The lattice parameter c of ZrHf2O6 (P-3m1) as a function of pressure

The aim is the pressure that brings the lattice parameter c of ZrHf2O6 (P-3m1) to 8.762 Å within 0.008 Å. The calculations use PBE in VASP 6.6.1. Calculations are available only at 0, 5, 10 and 15 GPa.

A first run at 15 GPa returns 8.655 Å. It is known that pressure usually shortens the lattice parameters. As the result was too low, the search moved to 10 GPa and obtained 8.703 Å. A straight line through the last two runs reaches the target at about 3.9 GPa. The nearest available setting, 5 GPa, gives 8.756 Å. With this, the search for 8.762 Å is complete after three runs.